The goal is a minimum direct gap of 3.29 eV for Li2Se (antifluorite), within 0.01 eV. The setting varied is the shear strain ε_xy. Calculations use PBE in the unnamed code. Only the settings 0, +0.29, +0.57, +0.86, +1.14, +1.43, +1.71 and +2 % are available for runs.

At +0.86 %, the first run gives 3.34 eV.

This value is too high. A single run does not show which direction lowers it. A second run is therefore made at +1.71 %. It gives 3.29 eV. This value lies within the tolerance. The search is complete after two runs.